This search looks for the strain along [11-20] under uniaxial stress that gives FeBr2 (CdI2 type) a Fermi velocity of 1.127 ×10⁵ m/s, within 0.006 ×10⁵ m/s. All runs use LDA in FLEUR. Before these calculations, all structures were relaxed with rev-vdW-DF2. The available settings are -2, -1, 0, +1 and +2 %, and no others can be run.

At +2 %, the first calculation gives 1.012 ×10⁵ m/s.

With the first run at one end of the range and its value too low, the remaining choices all lie on one side. Running 0 % gives 1.079 ×10⁵ m/s.

The last two runs, joined by a straight line, point to about -1.4 %. So we take -1 %, the closest available setting, which gives 1.106 ×10⁵ m/s.

A linear estimate based on the last two runs lands at about -1.8 %. The run at the nearest setting, -2 %, gives 1.130 ×10⁵ m/s.

That lands within the tolerance, so we are done after four runs.

Every run from the steps above, in order:

| strain (%) | mean Fermi velocity (×10⁵ m/s) |
|---|---|
| 2 | 1.012 |
| 0 | 1.079 |
| -1 | 1.106 |
| -2 | 1.130 |